The question is which of 13 crystals of space group I4/mcm comes within 1.00 Å³ of a volume per atom of 14.40 Å³. Calculations with PBE in VASP 6.6.1 check one candidate at a time. The following list shows the mean atomic mass, known for all candidates.

| candidate | mean atomic mass (u) |
|---|---|
| CsPb2Br5 | 118.35 |
| Si | 28.09 |
| Ta2Co | 140.28 |
| Mo3H | 72.21 |
| Tl2B | 139.86 |
| Rb2Mg | 65.08 |
| CsIr2 | 172.45 |
| Mo5Si3 | 70.50 |
| Ni2Ge | 63.34 |
| NaSb2 | 88.84 |
| Zn2O | 48.92 |
| LiTiH3 | 11.57 |
| Na4TiO3 | 23.48 |

For crystals of space group I4/mcm, earlier results link a higher mean atomic mass to a larger volume per atom in most cases. The search uses this to pick candidates.

For Ta2Co, the first candidate, the calculation gives 15.58 Å³. That is too high, so the next candidate has a lower mean atomic mass: Tl2B, at 139.86 u. It gives 22.46 Å³. Contrary to the guide, the result for Tl2B drifts from the target. The mean atomic mass is only part of the picture. Since the value is too high, we choose NaSb2, whose mean atomic mass is lower at 88.84 u. Its result is 28.35 Å³. The result for NaSb2 moves away from the target, against the rule of thumb, so the mean atomic mass does not decide everything. Since the value is too high, we choose Zn2O, whose mean atomic mass is lower at 48.92 u. Its result is 12.36 Å³. The linear estimate from the last two results is a mean atomic mass of about 54.01 u. The nearest remaining candidate is Ni2Ge, at 63.34 u, which gives 12.71 Å³. The result falls short of the target. We move to a higher mean atomic mass and pick Mo5Si3 (70.50 u), which gives 14.43 Å³. The value falls within the tolerance, which makes this the crystal the search looks for.